The aim here is to find the share of Cu replaced by Ag at which the volume per atom of CuGePS (R3m) reaches 20.9 Å³, to within 0.1 Å³. This was done with calculations using PET-MAD-S 1.6 in UPET. For this part of the report, the only settings that could be modelled were 0, 25, 50, 75 and 100 %.

The first run, at 50 %, gives 20.2 Å³.

The result is too low, and a second point is needed to know which way to go. At 100 % the value is 21.5 Å³.

A straight line through the last two runs reaches the target at about 77 %. The nearest available setting is 75 %, which gives 20.9 Å³.

Since this is within the tolerance, the search stopped at this point, having taken three runs.